The aim was to find which of 10 crystals that contain strontium had a shear modulus of 80 GPa, within 2 GPa. The shear modulus was calculated for one candidate at a time with PBEsol in VASP.

Values of the formation energy from earlier calculations are given below for all candidates.

\begin{tabular}{lr}
\hline
candidate & formation energy (eV/atom) \\
\hline
Sr2Hg (I4/mmm) & -0.422 \\
Sr3CaBr2N2 (Pm) & -1.454 \\
BaSrZr2O6 (P4/mmm) & -3.380 \\
Sr2Bi (I4/mmm) & -0.795 \\
SrCa2Te3 (P-3m1) & -1.675 \\
Sr2PtSeO6 (C2/m) & -1.650 \\
SrCaOsH6 (F-43m) & -0.632 \\
Sr2TiO4 (I4/mmm) & -3.184 \\
SrGa2Au3 (P6/mmm) & -0.483 \\
BaSrLi2P2 (Imm2) & -0.966 \\
\hline
\end{tabular}

The candidates were ordered using earlier results for crystals that contain strontium: in those, a higher formation energy mostly meant a lower shear modulus.

1. For BaSrZr2O6, the first candidate, the shear modulus came out as 95 GPa.
2. The result was too high. Next came Sr2TiO4, with a higher formation energy of -3.184 eV/atom, which gave 80 GPa.

This was the crystal that was sought, and the search stopped after two runs.